A screen of crystals with the rock-salt structure that contain phosphorus by density

We looked for a crystal among 12 crystals with the rock-salt structure that contain phosphorus whose density is 6.75 g/cm³, with a tolerance of 0.30 g/cm³. Each candidate was calculated in turn with r2SCAN in VASP. For every candidate the mean atomic mass is already known, and we list it here.

\begin{tabular}{lr}
\hline
candidate & mean atomic mass (u) \\
\hline
ScP & 37.97 \\
DyP & 96.74 \\
ZrP & 61.10 \\
TmP & 99.95 \\
HfP & 104.73 \\
ErP & 99.12 \\
AlP & 28.98 \\
GdP & 94.11 \\
WP & 107.41 \\
HoP & 97.95 \\
TaP & 105.96 \\
BP & 20.89 \\
\hline
\end{tabular}

To pick candidates, we used a trend from earlier results for crystals with the rock-salt structure that contain phosphorus. There, a higher mean atomic mass mostly comes with a higher density. The first candidate is DyP, and its density comes out as 7.06 g/cm³. The result is too high. GdP, with a mean atomic mass of 94.11 u, is a candidate with a lower mean atomic mass, and it gives 6.60 g/cm³. This matches 6.75 g/cm³ within the tolerance, so the search is over.